# Biaxial strain in the (110) plane needed for the target strain normal to the plane of HfSiO4 (I4_1/amd)

This report tracks a search for the biaxial strain in the (110) plane that brings the strain normal to the plane of HfSiO4 (I4_1/amd) to 1.18 % within 0.20 %, using PBEsol in the unnamed code. At present, runs can be done only at -2, -1, +1 and +2 %.

Starting at -2 % gives 2.37 %. It is known that a crystal that is stretched in a plane usually gets thinner across it. With the value too high, the next setting is +1 %, and it gives -1.17 %.

The last two runs, joined by a straight line, point to about -1.0 %. The nearest setting available is -1 %, which gives 1.18 %. That lies within tolerance of the target of 1.18 %. The search ends after three runs.